# The biaxial strain in the (010) plane at which Nb2Pd3Se8 (Pbam) reaches a given minimum direct gap

The question here is what biaxial strain in the (010) plane brings the minimum direct gap of Nb2Pd3Se8 (Pbam) to 0.57 eV, within 0.02 eV. Runs with PBE in CP2K are used to find it. Calculations exist at -3.6, -2.4, -1.2 and 0 %. Settings in between were not run.

The search starts at 0 %, where the result is 0.67 eV. The search started at one end of the available settings. That first value is too high, so the remaining candidates all lie on one side, and −2.4 % comes next. Its result is 0.39 eV. A straight line through the last two runs reaches the target at about −0.9 %. The nearest available setting is −1.2 %, which gives 0.56 eV. Since this falls within the tolerance, the search is complete.